### A target band gap in crystals with the cubic perovskite structure that contain iodine

Take 8 crystals with the cubic perovskite structure that contain iodine. We're looking for a band gap of 0.43 eV, to within 0.10 eV. We compute one candidate at a time, with TPSS in VASP. Earlier calculations gave the mean nearest-neighbour distance for every candidate. The table lists them.

| candidate | mean nearest-neighbour distance (Å) |
|---|---|
| CsSrI3 | 3.5166 |
| CsBaI3 | 3.6905 |
| CsSnI3 | 3.4104 |
| KGeI3 | 3.1891 |
| TlGeI3 | 3.1583 |
| RbGeI3 | 3.2019 |
| CsPbI3 | 3.4654 |
| NaGeI3 | 3.1643 |

Earlier results for crystals with the cubic perovskite structure that contain iodine show a pattern. Those with a larger mean nearest-neighbour distance mostly have a larger band gap. We use that to pick the next candidate.

The first run is CsBaI3, and it gives 3.95 eV.

Above target. Next is RbGeI3, whose mean nearest-neighbour distance is smaller, at 3.2019 Å. We get 0.61 eV.

Linear estimate: a mean nearest-neighbour distance of about 3.1756 Å. Closest remaining: NaGeI3, at 3.1643 Å. Value: 0.47 eV.

That matches 0.43 eV. This is the one. It took three runs.